To find the strain along a shortest lattice vector under uniaxial stress that brings the minimum direct gap of Hf2Se3S (single layer) to 0.706 eV (within 0.008 eV), a series of revTPSS calculations was run in VASP. All geometries come from an earlier relaxation with PBEsol. Runs are available only at -1.6, -0.8, 0, +0.8 and +1.6 %.

Starting at 0 % yields 0.640 eV.

The result falls short of the target, and a single run cannot tell which way to move. At +1.6 %, the second run gives 0.728 eV.

Between 0 % and +1.6 % the target is crossed. A run at +0.8 % gives 0.707 eV.

This lies within tolerance of the target of 0.706 eV, and the search ends after three runs.